Target: a lattice parameter c of 6.8433 Å ± 0.0070 Å for Cd2Sn2SeS3 (Cm). Parameter varied: pressure. Method: PBEsol, GPAW. Only the settings 0, 2, 4 and 6 GPa are available for the calculations.

Starting at 6 GPa, the calculation yields 6.7989 Å. At this stage the result is too low, and pressure usually shortens the lattice parameters. Setting 4 GPa is therefore run next. It gives 6.8389 Å. That lies within the tolerance, and no further runs are needed.